**Screening crystals of space group Pmn2_1 for a target density of states near the Fermi level**

Which of 9 crystals of space group Pmn2_1 has a density of states near the Fermi level of 0.420 states/eV per atom, within 0.010 states/eV per atom? The density of states near the Fermi level is calculated with PBE in CP2K 2026.2, one candidate at a time. Structures had been relaxed with PBEsol before these calculations. Each candidate's mean atomic mass is known beforehand and listed below.

```
candidate  mean atomic mass (u)
ZrTiSi2                      49
Hf2SiC                       99
HfPtGe2                     130
TiMoSi2                      50
TiPtSi2                      75
CoPdB2                       47
CoPtSiGe                     89
CoRuSiGe                     65
CrCS                         32
```

In earlier results for crystals of space group Pmn2_1, the density of states near the Fermi level is mostly lower where the mean atomic mass is higher. Candidates are chosen accordingly.

The search starts with CrCS, whose density of states near the Fermi level comes out as 0.644 states/eV per atom. Since the value is too high, the search moves to a higher mean atomic mass: CoPtSiGe (89 u), giving 0.206 states/eV per atom. By a straight line through the last two results, the target lies at a mean atomic mass of about 61 u. CoRuSiGe (65 u) is nearest and yields 0.543 states/eV per atom. A straight line through the last two points calls for a mean atomic mass of about 74 u. TiPtSi2, whose mean atomic mass is 75 u, comes nearest and gives 0.423 states/eV per atom. With the result inside the tolerance of the target, this crystal is the one sought. The search took four runs.